Adjusting the volume per atom of YN (rock salt) by biaxial strain in the (001) plane

The biaxial strain in the (001) plane is varied until the volume per atom of YN (rock salt) equals 14.596 Å³ to within 0.030 Å³. Each run is a calculation with r2SCAN in VASP. Calculations are available only at the following settings: -1.6, -0.8, 0, +0.8 and +1.6 %.

A first calculation is carried out at 0 %. It gives 14.671 Å³. At this stage the result is too high. It is known that stretching a crystal usually gives it more volume. The search therefore moves to −0.8 %, where the calculated value is 14.500 Å³. The workflow reports no setting within the tolerance. The target of 14.596 Å³ falls between the results for the adjacent settings −0.8 % and 0 %. The smaller deviation occurs at 0 %, which gives 14.671 Å³, and a straight-line interpolation between the two results reaches the target at about −0.35 %.